Calculations with PBE+D3(BJ), done in VASP, are used to find the biaxial strain in the (0001) plane at which the mean nearest-neighbour distance of V2Sn3Se2S8 (P3m1) comes to 2.5277 Å, within a tolerance of 0.0020 Å. For reference, the available settings are -3, -1.5, 0, +1.5 and +3 %, and no others.

The first run, at 0 %, gives 2.5171 Å. So far the result is too low, and stretching a crystal usually moves its atoms apart. The search therefore continues with +1.5 %, and the value becomes 2.5289 Å.

With this, the target of 2.5277 Å is reached within the tolerance, and no further runs are needed. For reference, interpolating the results gives about +1.35 % as the setting for exactly 2.5277 Å.